# Finding the biaxial strain in the (10-10) plane that gives MoSiC2 (R3m) the wanted mean nearest-neighbour distance

We want to know at what biaxial strain in the (10-10) plane the mean nearest-neighbour distance of MoSiC2 (R3m) comes to 1.954 Å, give or take 0.002 Å. To find out, we run PBE in VASP 6.6.1. The available settings are -2.4, -1.2, 0, +1.2 and +2.4 %. Nothing in between can be computed.

The first run, at 0 %, gives 1.937 Å.

It helps to remember that stretching a crystal usually moves its atoms apart. Our value is too low, so +1.2 % is the next setting on the right side, and it gives 1.944 Å.

The linear estimate from the last two runs is about +2.9 %. At +2.4 %, the nearest available setting, we get 1.953 Å.

With 1.953 Å at +2.4 %, we are within tolerance, so the search ends here after three runs.